## Effect of biaxial strain in the (100) plane on the mean nearest-neighbour distance of Al3Ga3In2N8 (Pm)

The question is which biaxial strain in the (100) plane brings the mean nearest-neighbour distance of Al3Ga3In2N8 (Pm) to 1.9371 Å, within 0.0006 Å. It is answered with PET-OMAD-S in UPET. The data set covers -1, -0.5, 0, +0.5 and +1 % and no other settings.

We start at 0 %. This gives 1.9383 Å. Because stretching a crystal usually moves its atoms apart, a value that is too high calls for a move to -1 %. The run with -1 % gives 1.9326 Å. Since the target lies between the runs at -1 % and 0 %, we try -0.5 %. The result is 1.9354 Å. No available setting works. -0.5 % gives a result on one side of 1.9371 Å and 0 % on the other. They are neighbours. Both miss the tolerance. The nearest result is 1.9383 Å, from 0 %. Interpolating between the two gives about -0.21 %.

Below is the full list of runs, in the order they were made.

```
strain (%)  mean nearest-neighbour distance (Å)
0                                        1.9383
-1                                       1.9326
-0.5                                     1.9354
```